I wanted to find out which of 12 crystals that contain thallium had a volume per atom of 23.4 Å³, within 0.6 Å³. The candidates were calculated one at a time with PET-MAD-S 1.6 in UPET 0.3.1.

Before the search began, the mean atomic mass of each candidate was known. It is given below.

| candidate | structure | mean atomic mass (u) |
|---|---|---|
| LiTlIBr | R3m | 104.5 |
| Cs2GaTlI3F3 | R3m | 97.8 |
| In5TlBi6 | P-4m2 | 169.4 |
| Y2Tl2S3O | Pm | 87.3 |
| BaTlSiH | P3m1 | 92.7 |
| Rb2TlWF6 | Fm-3m | 67.3 |
| TlGe2SbN4 | I-4 | 65.9 |
| Tl2HgBiF6 | Fm-3m | 93.2 |
| Y3TlP4 | Pm-3m | 74.4 |
| La2TlCdAg4 | P4/mmm | 128.3 |
| KTl2Bi | Heusler | 164.2 |
| Tl2MoB2 | Imm2 | 105.3 |

Earlier results for crystals that contain thallium showed that those with a higher mean atomic mass mostly had a larger volume per atom, and this was used to guide the choice of candidates.

For the first candidate, Tl2MoB2, the volume per atom was 17.2 Å³.

Since the result was below the target, I moved to a higher mean atomic mass and took KTl2Bi (164.2 u). This gave 33.4 Å³.

A linear estimate based on the last two results gave a mean atomic mass of about 127.8 u. The closest remaining candidate, La2TlCdAg4 at 128.3 u, gave 23.5 Å³.

This was the crystal that was being looked for, so the search ended.